Among 11 crystals of four elements, I looked for one with a volume per atom of 18.43 Å³, give or take 0.70 Å³. Each candidate was calculated separately with PBEsol in GPAW. The mean atomic mass is already known for every candidate:

\begin{tabular}{lr}
\hline
candidate & mean atomic mass (u) \\
\hline
Cd4Te2SeS (Pmm2) & 102.0 \\
LuYZnOs (F-43m) & 129.9 \\
MgZnRh4O8 (F-43m) & 45.0 \\
Li2WSnSe6 (R3) & 79.0 \\
ZnHgSiSe4 (I-4) & 87.1 \\
CaMg2SbN (P4/mmm) & 44.9 \\
TiPtIr2Si4 (Pm) & 92.5 \\
AlIn3Sb2As2 (Pm) & 95.6 \\
Al3InB2N6 (Cm) & 25.1 \\
LaCoAsO (P4/nmm) & 72.2 \\
MgZnAl4O8 (F-43m) & 23.3 \\
\hline
\end{tabular}

What helps here is that, in earlier results for crystals of four elements, a higher mean atomic mass has mostly come with a larger volume per atom. So the mean atomic mass can guide which one to check. Starting with Li2WSnSe6, the calculated volume per atom is 24.09 Å³. That's above the target. Next is CaMg2SbN, whose mean atomic mass is lower at 44.9 u, and it gives 18.33 Å³. This one meets the target of 18.43 Å³, so the search ends here after two runs.